Calculations with Stillinger-Weber, performed in LAMMPS, are used to locate the strain along [0001] under uniaxial stress at which CdS (wurtzite) has a density of 4.83 g/cm³, within 0.01 g/cm³. Calculations are available only at the following settings: -2, -1, 0, +1 and +2 %.

An initial run is made at -2 %, and it gives 4.89 g/cm³.
It is well established that stretching a crystal usually lowers its density. As the current result was too high, the setting -1 % was the sensible next choice, and it returned 4.86 g/cm³.
The two latest results, joined by a straight line, suggest about 0.0 %. At 0 %, the closest available value, the calculation gives 4.83 g/cm³.
This meets the target within the tolerance, and three runs were needed in all.